VASP calculations with PBEsol guide the search. The target is a volume per atom of 20.192 Å³ for MnCoSb4 (P2/m), within 0.003 Å³. We vary the strain along [100] under uniaxial stress. We can run the calculation only at -2, -1, 0, +1 and +2 %.

The first run, at 0 %, gives 20.208 Å³. Here stretching a crystal usually gives it more volume. Our result is too high, so -1 % is the sensible next step. It yields 20.200 Å³. The last two runs give a linear estimate of about -2.0 %. We choose -2 %, the closest setting, and find 20.186 Å³. No setting meets the target of 20.192 Å³. The settings -2 % and -1 % are neighbours, and the target lies between their results. Neither result falls within the tolerance. The closest is -2 %, with 20.186 Å³. A straight line between the two results reaches 20.192 Å³ at about -1.6 %.